Target shortest interatomic distance for Li (bcc): search over uniaxial strain along y

The uniaxial strain along y is sought at which Li (bcc) has a shortest interatomic distance of 3.005 Å, to within 0.002 Å. The shortest interatomic distance is calculated with r2SCAN using the unnamed code. Calculations are available only at the following settings: -5.68, -1.11, -0.74 and 0 %.

Run 1 is made at 0 % and gives 3.012 Å. It is known that stretching a crystal usually moves its atoms apart. As the value was too high, the search moved to -0.74 %, and the result was 3.004 Å. This is within the tolerance, and the search was stopped after two runs.